Using GLLB-SC in GPAW, candidates from 12 single layers are calculated in turn to find an effective electron mass of 0.35 mₑ, within 0.02 mₑ. Before these runs, all structures were relaxed using PBEsol.

From earlier calculations, band gap for each candidate is as follows.

| candidate | band gap (eV) |
|---|---|
| LiBiBr4 | 4.364 |
| GeSnBi4Se8 | 1.034 |
| GeSnBi4Te8 | 1.173 |
| As2S3 | 3.543 |
| Sn3SO6 | 3.799 |
| In2Sb2Te2SeS3 | 1.751 |
| GaBCO | 2.831 |
| CdPbBr4 | 4.728 |
| W2SeS3 | 2.502 |
| GeSnBi4S8 | 1.317 |
| Ga3Sb3TeSe6S2 | 0.821 |
| HgSbSe3 | 1.312 |

In single layers, band gap is a useful guide, since earlier results mostly pair a larger band gap with a larger effective electron mass. Starting with Sn3SO6: 0.53 mₑ. That is too high, so the next candidate should have a smaller band gap: GaBCO, with 2.831 eV, which gives 0.55 mₑ. Against the rule of thumb, GaBCO moved the result away from the target. So the band gap is not the only factor. Searching on. Since the value is too high, In2Sb2Te2SeS3 is tried next for its smaller band gap of 1.751 eV. It gives 0.56 mₑ. Contrary to the rule of thumb, In2Sb2Te2SeS3 moved away from the target, so the band gap is not all that matters. The search continues. Since the value is too high, Ga3Sb3TeSe6S2 is tried next for its smaller band gap of 0.821 eV. It gives 0.35 mₑ. This is the crystal sought, and the search ends.